Let's find, for Cu2SiSeS2 (Imm2), the thickness of a film with (010) faces at which the band gap is 1.40 eV, allowing 0.01 eV either way. The calculations are done with HSE06 in VASP. Before guessing, remember that the setting can only be 5.5, 11, 16.5 and 22 Å, because those are the runs we are able to do.

Our first run is at 5.5 Å, and it returns 1.68 eV.

Look at where we started: an end of the range, and the value was already too high. Only one direction is left, so we go to 16.5 Å, which gives 1.43 eV.

That went the right way but not far enough, so we go on to 22 Å, which gives 1.40 eV.

That is within the tolerance, so we stop.